Which of the crystals of three elements has the wanted Debye temperature

One of 12 crystals of three elements is to be found whose Debye temperature is 212 K, to within 20 K. PET-OMAD-S calculations in UPET 0.3.1 treat one candidate at a time. From earlier calculations, the candidates have the following mean nearest-neighbour distances:

<table>
<tr><th>candidate</th><th>structure</th><th>mean nearest-neighbour distance (Å)</th></tr>
<tr><td>HfSi3C4</td><td>Amm2</td><td>1.922</td></tr>
<tr><td>Cu2SiO3</td><td>Cmc2_1</td><td>1.709</td></tr>
<tr><td>Al3InAs4</td><td>P-43m</td><td>2.486</td></tr>
<tr><td>Ga3SbAs2</td><td>Imm2</td><td>2.482</td></tr>
<tr><td>ScB2C2</td><td>P4/mbm</td><td>1.707</td></tr>
<tr><td>GaCuSe2</td><td>I-42d</td><td>2.394</td></tr>
<tr><td>AlGaCu</td><td>Pmmm</td><td>2.491</td></tr>
<tr><td>Ba3SrTe4</td><td>Pm-3m</td><td>3.436</td></tr>
<tr><td>AuPdPb4</td><td>I422</td><td>2.975</td></tr>
<tr><td>CsAu4Se3</td><td>P4/mmm</td><td>2.769</td></tr>
<tr><td>GaAlSb2</td><td>Ima2</td><td>2.651</td></tr>
<tr><td>Al4Sb3P</td><td>P-43m</td><td>2.513</td></tr>
</table>

Guide: among crystals of three elements, earlier results link a larger mean nearest-neighbour distance with a lower Debye temperature in most cases.

1. The first candidate is CsAu4Se3. Its Debye temperature comes out as 117 K.
2. The value falls short of the target, so the choice moves to a smaller mean nearest-neighbour distance. Al4Sb3P (2.513 Å) gives 305 K.
3. By a straight line through the last two points, the target lies near a mean nearest-neighbour distance of 2.640 Å. GaAlSb2, with 2.651 Å, comes closest and gives 257 K.

After three runs, the search ends without a match. The results so far and the rule that guided the search put the wanted mean nearest-neighbour distance between 2.651 Å and 2.769 Å, but no untried candidate falls in that range. The closest result was that of GaAlSb2, at 257 K.